## Finding the strain along a shortest lattice vector under uniaxial stress for a target band gap in AlSe (single layer)

The task is to find the strain along a shortest lattice vector under uniaxial stress that gives AlSe (single layer) a band gap of 1.87 eV. The result may differ from the target by 0.01 eV. Each run uses r2SCAN in VASP. We can run calculations at the following settings only: -0.75, 0, +0.75 and +1.5 %.

At 0 %, the first run gives 1.93 eV. This is too high. With one run, the right direction is unknown. The second run uses +0.75 %. Its result is 1.90 eV.

By a linear estimate, the target lies at about +1.50 %. We take the nearest available setting, +1.5 %. The result is 1.87 eV. This value is close enough to 1.87 eV. The search ends after three runs.